# A beginner's guide to choosing among crystals of four elements by density

We want to find, among 13 crystals of four elements, a crystal with a density of 11.7 g/cm³, allowing 0.3 g/cm³ either way. The density is calculated for one candidate after another with PBEsol in VASP.

For every candidate, the mean atomic mass is already known. The table lists it.

```
candidate           mean atomic mass (u)
KYHf2Te6 (Amm2)                    125.1
GdYPt2Bi2 (R3m)                    175.7
Cd6TeSe2S3 (P2/m)                   88.0
Zn3CdS2O2 (Amm2)                    50.6
YAlAg2H8 (I-4)                      28.3
Zr4Al2CO (P312)                     55.9
Sr2HfNbO6 (P2_1/c)                  54.3
Ti2Ta3Nb3C4 (P3m1)                  80.4
Ba2CuTeO6 (I4/mmm)                  56.2
NiPd4PtSi3 (Pm)                     84.9
Sr2MgWS6 (I4/m)                     57.6
Sr2VSbO6 (P4/mmm)                   44.4
Hf2TaNbC4 (Imma)                    84.9
```

For crystals of four elements, earlier results suggest that a higher mean atomic mass usually goes with a higher density. This helps us decide which candidate to try.

To begin, we take KYHf2Te6, which gives 5.9 g/cm³. To bring the value up toward the target, we try GdYPt2Bi2, with a higher mean atomic mass of 175.7 u. The result is 11.8 g/cm³. This is within the tolerance of the target, so this crystal is the one we were looking for.